# Finding the pressure that gives Ga2Au (antifluorite) the wanted volume per atom

At which pressure does the volume per atom of Ga2Au (antifluorite) reach 18.0 Å³, within 0.1 Å³? To answer this, we ran PBE+D3 calculations in CP2K. The available runs cover 0, 2.5, 5 and 10 GPa, and nothing in between or beyond.

The search begins at 0 GPa, with a result of 19.0 Å³.
The value so far is too high. Since pressure lowers the volume per atom, the next setting to try is 5 GPa, which gives 18.0 Å³.
This is close enough to the target of 18.0 Å³, and the search ends after two runs.